A target maximum instantaneous d-shell moment among crystals that contain sulfur

Goal: among 14 crystals that contain sulfur, find one whose maximum instantaneous d-shell moment is 1.41 μB within 0.10 μB. Method: PBEsol+DMFT calculations in w2dynamics, one candidate after another. The structures used here are not relaxed with the same method. They were relaxed earlier with r2SCAN. The calculations assume a paramagnet at 600 K.

The table below lists the maximum lasting d-shell moment for each candidate. These values come from earlier calculations.

```
candidate    structure  max. lasting moment of a d shell (μB)
TiS          NiAs type                                   0.20
Sr2CuS3           Immm                                   0.01
CuS        zinc blende                                   0.03
LuNbS4          I4_1/a                                   0.05
Ti5Se2S2          C2/m                                   0.23
CuS             P6_3mc                                   0.03
VGaS2             R-3m                                   0.39
NbS          rock salt                                   0.24
VS           NiAs type                                   0.48
TiS             I4_1md                                   0.00
Nb2S5             C2/m                                   0.00
MnS          rock salt                                   4.54
FeS          rock salt                                   3.77
CoNiS2            R-3m                                   1.01
```

The choice is guided by earlier results for crystals that contain sulfur. In these, the crystals with a larger maximum lasting d-shell moment mostly also have a larger maximum instantaneous d-shell moment.

First, CuS (P6_3mc) is calculated. The result is a maximum instantaneous d-shell moment of 0.56 μB. The result is below the target. The next choice is a crystal with a larger maximum lasting d-shell moment: CoNiS2, at 1.01 μB. It gives 1.25 μB. To raise the result, we choose a larger maximum lasting d-shell moment. The candidate FeS (3.77 μB) gives 3.81 μB. No crystal was found. To see why the search stops, compare two facts. First, the results so far and the search rule require a maximum lasting d-shell moment between 1.01 μB and 3.77 μB. Second, none of the candidates not yet tried lies in that range. The result nearest to the range was 1.25 μB, for CoNiS2.